Identification of a crystal with a specified electron affinity among films with (11-20) faces

One of 9 films with (11-20) faces with an electron affinity of 2.88 eV, within a tolerance of 0.05 eV, is sought. The candidates are calculated in turn with PBE+D3(BJ), using CP2K 2026.2. The structures used here had previously been relaxed with LDA. Values of the band gap are available from earlier calculations for all candidates and are summarised in the following table.

```
candidate	crystal structure	film	band gap (eV)
La2AlGaO6(11-20)	R-3	8.1 Å	3.3
LiBSe2(11-20)	P3m1	3.5 Å	2.3
Cd2TeS(11-20)	P3m1	4.3 Å	2.5
Hg3TeS2(11-20)	P3m1	8.5 Å	0.7
GaInSb2(11-20)	R3m	8.9 Å	0.7
ZnTe(11-20)	wurtzite	8.5 Å	2.3
Hg2TeSe(11-20)	P3m1	4.4 Å	1.6
Al4C3(11-20)	R-3m	8.3 Å	0.9
ZnSiN2(11-20)	R3m	6.1 Å	1.5
```

For films with (11-20) faces, a larger band gap has mostly been found to go with a smaller electron affinity in earlier results, and the choice of the next candidate is guided accordingly.

The first candidate is Cd2TeS(11-20), for which an electron affinity of 3.16 eV is obtained. To lower the result, a crystal with a larger band gap is required, and La2AlGaO6(11-20), with 3.3 eV, is selected. It gives 2.86 eV. This crystal meets the target of 2.88 eV within the tolerance and is thus the one that was sought. The search required two runs.